## Search among films with (100) faces by ionisation energy

Among 10 films with (100) faces, a crystal with an ionisation energy of 3.5 eV within 0.1 eV is sought. The ionisation energy is calculated for one candidate at a time, with PBE in VASP 6.6.1. The band gap of each candidate is known from earlier calculations and is listed below.

| candidate | crystal structure | film | band gap (eV) |
|---|---|---|---|
| MgZn2SeS2(100) | I-4m2 | 6.0 Å | 2.2 |
| Ga2SeS2(100) | Imm2 | 7.5 Å | 2.2 |
| Sc5InN6(100) | C2/m | 9.6 Å | 0.6 |
| MgSiN2(100) | Pna2_1 | 8.0 Å | 2.1 |
| Si2C(100) | Imm2 | 9.7 Å | 0.5 |
| SiGe5(100) | Imm2 | 8.1 Å, H-capped | 1.0 |
| Sc4InN5(100) | I4/m | 10.8 Å | 1.2 |
| KLaPdO3(100) | C2/m | 6.5 Å | 0.4 |
| CaHfTeO2(100) | I4mm | 3.8 Å | 1.6 |
| Ga2SbP(100) | Pmn2_1 | 4.1 Å | 1.6 |

A trend is known from earlier results for films with (100) faces: a larger band gap mostly goes with a higher ionisation energy. It is applied here to guide the choice. The search starts with MgSiN2(100), which gives 4.8 eV. A smaller band gap is sought because the last value is too high. The candidate Sc4InN5(100) (1.2 eV) is taken and gives 3.9 eV. A straight line through the last two results puts the target at a band gap of about 0.8 eV. Of the remaining candidates, SiGe5(100) comes nearest (1.0 eV) and gives 4.5 eV. The result for SiGe5(100) moved away from the target, against the rule of thumb, so the band gap is not all that counts. The search is continued. With the result too high, KLaPdO3(100) is calculated next, as its band gap of 0.4 eV is smaller. The value obtained is 2.9 eV. A linear estimate from the last two results places the target at a band gap near 0.6 eV. The closest remaining candidate is Sc5InN6(100), at 0.6 eV, which yields 3.5 eV. This result is close enough to 3.5 eV, and the crystal is taken as the one sought. In total, five runs were made.